Runs in VASP 6.6.1 with PBEsol are used to find the biaxial strain in the (110) plane at which the volume per atom of Y3Si6N11 (P4bm) comes to 11.70 Å³, to within 0.02 Å³. Runs are possible only at -2.25, -1.5, -0.75 and 0 %.

At 0 %, the first calculation gives 11.85 Å³.

So far the result is too high. It is known that stretching a crystal usually gives it more volume. The search therefore moves to -1.5 %, which gives 11.56 Å³.

A straight line through the two latest points meets the target at roughly -0.78 %. Next is -0.75 %, the nearest available, giving 11.70 Å³.

This lies close enough to the target of 11.70 Å³, and the search stops after three runs.